The question here is which of 9 crystals that contain tantalum has an elastic constant C33 of 805 GPa, to within 10 GPa. I calculated the elastic constant C33 of the candidates one after another with PBE, using CP2K.

Earlier calculations provide the volume per atom for each of the candidates. These values are collected in the table below.

| candidate | volume per atom (Å³) |
|---|---|
| HfTaC2 (P4/mmm) | 11.627 |
| TaNbCN (P4/mmm) | 10.914 |
| TaNbS8 (P422) | 19.017 |
| TaP (WC type) | 15.868 |
| TaNbP2 (P-6m2) | 15.982 |
| TaSi2 (I4/mmm) | 14.686 |
| TaNbN2 (P-6m2) | 10.876 |
| TaRe2 (I4/mmm) | 15.852 |
| Ta2CS (R-3m) | 13.790 |

Within crystals that contain tantalum, earlier calculations show that the elastic constant C33 mostly moves against the volume per atom, such that a larger volume per atom means a lower elastic constant C33. The search followed this trend.

1. I began with TaP and found an elastic constant C33 of 426 GPa.
2. That is too low. Moving to a smaller volume per atom, I calculated TaNbCN, whose volume per atom is 10.914 Å³, and found 682 GPa.
3. This is too low, so I turned to a crystal with a smaller volume per atom: TaNbN2, whose volume per atom is 10.876 Å³. It gave 798 GPa.

This agrees with 805 GPa within the tolerance, so no further candidates needed to be examined.